The aim is to find the pressure at which NbSiC2 (P6_3mc) has a lattice parameter c of 11.05 Å, within 0.02 Å. Each run is an optB88-vdW calculation in SIESTA. Only 0, 5, 10 and 20 GPa are possible as settings for the runs.

The first run, at 0 GPa, gives 11.14 Å.

The current result is too high, and pressure usually shortens the lattice parameters. The search therefore continues with 5 GPa, which gives 11.05 Å. That lies within the tolerance around the target of 11.05 Å. The search stops here.